### Biaxial strain in the (001) plane as a control on the volume per atom of BaSrTiSnO6 (F-43m)

Calculations with LDA in VASP are used to determine the biaxial strain in the (001) plane at which BaSrTiSnO6 (F-43m) has a volume per atom of 12.041 Å³, to within 0.050 Å³. Calculations are available only at the following settings: -4.5, -3, -1.5 and 0 %.

The first run, at -1.5 %, gives 12.415 Å³. The current value is too high, and the physics offers a clear guide here: stretching a crystal usually gives it more volume. Following this, the search turns to -3 %, where the value is 12.169 Å³. The value approached the target but did not reach it. Moving on to -4.5 %, the result is 11.931 Å³. It is not possible to reach 12.041 Å³ within the tolerance with the available settings. The two neighbouring settings -4.5 % and -3 % give results on either side of it, the closer being -4.5 % at 11.931 Å³. Taking a straight line between them, the target would correspond to about -3.8 %.